Which of 11 point defects in crystals that contain bromine has a change in volume per atom of −2.90 %, within 0.10 %? To answer this, the change in volume per atom is calculated with PET-OMat-S+D3(BJ) in UPET 0.3.1 for one candidate after another. From earlier calculations, the distance to the site's neighbours is already known for each candidate. The values are as follows.

```json
[
  {"candidate": "BiSbBr6", "crystal structure": "R3", "defect": "Si-doped, cell of 32 atoms", "mean distance to neighbours (Å)": 2.444},
  {"candidate": "Cs2SnBr6", "crystal structure": "Fm-3m", "defect": "16.7% Se", "mean distance to neighbours (Å)": 2.599},
  {"candidate": "Rb2SnBr6", "crystal structure": "Fm-3m", "defect": "In-doped, cell of 36 atoms", "mean distance to neighbours (Å)": 2.696},
  {"candidate": "RbBr", "crystal structure": "P4/mmm", "defect": "12.5% Se, +1% biaxial strain in the (001) plane", "mean distance to neighbours (Å)": 3.532},
  {"candidate": "Hg3Te2Br2", "crystal structure": "I2_13", "defect": "S-doped, cell of 28 atoms", "mean distance to neighbours (Å)": 2.461},
  {"candidate": "BiBr3", "crystal structure": "C2/m", "defect": "Sn-doped, cell of 32 atoms", "mean distance to neighbours (Å)": 2.823},
  {"candidate": "Al2Se2BrCl", "crystal structure": "Pmm2", "defect": "6.25% Sb, −1.2% biaxial strain in the (001) plane", "mean distance to neighbours (Å)": 2.707},
  {"candidate": "Mg2IBr3", "crystal structure": "P3m1", "defect": "Au-doped, cell of 24 atoms", "mean distance to neighbours (Å)": 2.789},
  {"candidate": "NaBr", "crystal structure": "rock salt", "defect": "Pb-doped, cell of 32 atoms", "mean distance to neighbours (Å)": 3.048},
  {"candidate": "MgBr2", "crystal structure": "CdI2 type", "defect": "Se-doped, −0.5% biaxial strain in the (0001) plane, cell of 27 atoms", "mean distance to neighbours (Å)": 2.618},
  {"candidate": "SnPb2I4Br2", "crystal structure": "P3m1", "defect": "Cl-doped, cell of 36 atoms", "mean distance to neighbours (Å)": 2.926}
]
```

The selection is guided by a trend seen in earlier results for point defects in crystals that contain bromine: a larger distance to the site's neighbours mostly comes with a larger change in volume per atom. The search begins with Sn-doped BiBr3. Its change in volume per atom is −0.95 %. Since the value is too high, the next choice is Si-doped BiSbBr6, with a smaller distance to the site's neighbours of 2.444 Å. The result is −2.97 %. The result lies within the tolerance, which makes this the crystal the search set out to find.